The aim was to find the strain along [0001] under uniaxial stress at which YCr6Ge6 (P6/mmm) attained a mean nearest-neighbour distance of 2.555 Å within 0.001 Å. Calculations were performed with PET-OMAD-S in UPET 0.3.1. Only the settings -0.5, 0, +0.5 and +1 % were available for the calculations.

The starting point was 0 %, with a result of 2.544 Å.
The next step followed from the fact that stretching a crystal usually moves its atoms apart. Given that the value so far was too low, +0.5 % was evaluated and produced 2.550 Å.
Drawing a straight line through the last two points gave an estimate of about +0.92 %. The nearest available setting was +1 %, which gave 2.555 Å.
This met the target of 2.555 Å within the tolerance, completing the search after three runs.